Task: find the strain along [001] under uniaxial stress at which the minimum direct gap of K2Ag2TeSe (P4mm) reaches 1.412 eV, within 0.004 eV. Each trial is an HSE06@PBE calculation in GPAW 26.7.0. The crystal structures were relaxed beforehand with PBEsol, a different method from the one used for these values. For this exercise, the available settings are limited to 0, +0.8, +1.6 and +2.4 %.

The first run, at 0 %, gives 1.441 eV. Since the starting setting was an extreme one and its result came out too high, the search can only move in one direction. Trying +0.8 % gives 1.413 eV. With this, the result is within the tolerance and we stop after two runs.